The runs below search 17 films with (100) faces that contain phosphorus for one with an ionisation energy of 5.642 eV, within 0.040 eV. Candidates are taken in turn, and each is calculated with PBE in GPAW 26.7.0. The geometries come from an earlier relaxation with PBEsol and were kept as they were for the present calculations. The table below shows the band gap of every candidate, as known from earlier calculations.

| candidate | crystal structure | film | band gap (eV) |
|---|---|---|---|
| Ta3P3Se2O13(100) | – | 10 Å, Se at the surface | 0.677 |
| GaAlP2(100) | Pmn2_1 | 5.8 Å | 1.182 |
| Al2GaAsP2(100) | Imm2 | 11.7 Å | 1.126 |
| AlGa2As2P(100) | I-4m2 | 5.9 Å | 0.251 |
| AlGa2P3(100) | Imm2 | 3.9 Å | 2.031 |
| Ga2InAs2P(100) | I-4m2 | 8.1 Å | 0.900 |
| GaIn2P3(100) | I-4m2 | 8.1 Å | 1.232 |
| GaInP2(100) | Pmn2_1 | 6.0 Å | 1.151 |
| In3SbAsP(100) | Imm2 | 10.9 Å | 0.533 |
| Al2Ga2SbP2Cl3(100) | – | 10 Å, Sb at the surface | 1.352 |
| Al4GaP5(100) | I-4 | 8.6 Å | 0.691 |
| Ga5As3P2(100) | Imm2 | 5.9 Å | 0.287 |
| TaPO5(100) | – | 10 Å, O at the surface | 2.325 |
| Al2GaAs2P(100) | Imm2 | 9.9 Å | 0.781 |
| AlGa2In3P6(100) | C2 | 6.0 Å | 0.738 |
| Al2InAsP2(100) | Imm2 | 8.0 Å | 1.328 |
| In3AsPN(100) | Imm2 | 4.0 Å | 0.456 |

The choice of candidates followed a trend seen in earlier results for films with (100) faces that contain phosphorus, where a larger band gap mostly comes with a higher ionisation energy.

1. For AlGa2In3P6(100), the first crystal tried, the result is 5.390 eV.
2. The value falls short, so Ga2InAs2P(100) is calculated next, as its band gap of 0.900 eV is larger. This gives 4.892 eV.
3. Contrary to the rule of thumb, Ga2InAs2P(100) took the value further from the target. The band gap evidently does not decide the outcome by itself, and the search goes on. Since the value lies below the target, the search moves to a larger band gap and takes Al2Ga2SbP2Cl3(100) (1.352 eV), which yields 5.053 eV.
4. The result is too low. A crystal with a larger band gap is chosen next, namely AlGa2P3(100), with 2.031 eV, and the calculation gives 5.630 eV.

This crystal is the one that was looked for, and the search stopped here.